# Searching platinum-doped crystals for a given substitution energy

Which of 11 platinum-doped crystals has a substitution energy of 9.400 eV, within 0.400 eV? The substitution energy is calculated for one candidate at a time, with r2SCAN in VASP 6.6.1. The table lists the distance to the site's neighbours of each candidate, taken from earlier calculations.

```
candidate  crystal structure                      defect  mean distance to neighbours (Å)
CoIrSi4               P4/mmm  Pt-doped, cell of 24 atoms                            2.489
ZrO2                  P2_1/c  Pt-doped, cell of 24 atoms                            2.173
InCuTeS                  R3m  Pt-doped, cell of 28 atoms                            2.524
TiO2                I4_1/amd  Pt-doped, cell of 30 atoms                            1.998
HfNi2Si2              I4/mmm  Pt-doped, cell of 25 atoms                            2.361
Ni3Si             Cu3Au type  Pt-doped, cell of 32 atoms                            2.527
HfCo2            cubic Laves  Pt-doped, cell of 24 atoms                            2.531
Ge3N4                  Fd-3m  Pt-doped, cell of 28 atoms                            2.052
Ir3W                P6_3/mmc  Pt-doped, cell of 24 atoms                            2.756
YRh2Si2               I4/mmm  Pt-doped, cell of 25 atoms                            2.440
Pd                       fcc  Pt-doped, cell of 27 atoms                            2.767
```

Earlier results for platinum-doped crystals show that those with a larger distance to the site's neighbours mostly have a lower substitution energy. This guides the choice of candidates. For Pt-doped CoIrSi4, the first candidate, the calculated substitution energy is 0.037 eV. To bring the value up, the search moves to a smaller distance to the site's neighbours. With 1.998 Å, Pt-doped TiO2 is chosen, and it gives 9.319 eV. With this result, the search has found its crystal after two runs.